The biaxial strain in the (010) plane at which the mean nearest-neighbour distance of HfTiSi3Ge (C2) reaches 2.611 Å, within 0.003 Å, is sought here by calculations with PET-OMat-S in UPET 0.3.1. The settings considered here are restricted to -2.4, -1.6, -0.8 and 0 %.

At −0.8 %, a value of 2.592 Å is obtained.

It is known that stretching a crystal usually moves its atoms apart. With the current value too low, the calculation was therefore repeated at 0 %, which yielded 2.612 Å.

The target of 2.611 Å is thus reached at 0 %, with 2.612 Å.